For LaMg2Te3F (P-6m2), I searched for the biaxial strain in the (0001) plane that gives a mean nearest-neighbour distance of 2.8088 Å within 0.0020 Å, using calculations with PBEsol in Quantum ESPRESSO. Runs were possible only at 0, +0.8, +1.6 and +2.4 %, so I had to choose from these values.

For a starting point I chose 0 %. This gave 2.7968 Å. Because stretching a crystal usually moves its atoms apart, and my value was too low, I tried +1.6 % next and obtained 2.8232 Å.

From a linear estimate based on the last two runs, the target should be at about +0.73 %. I ran the closest available setting, +0.8 %, and got 2.8099 Å. The result is within the tolerance, which ended the search after three runs.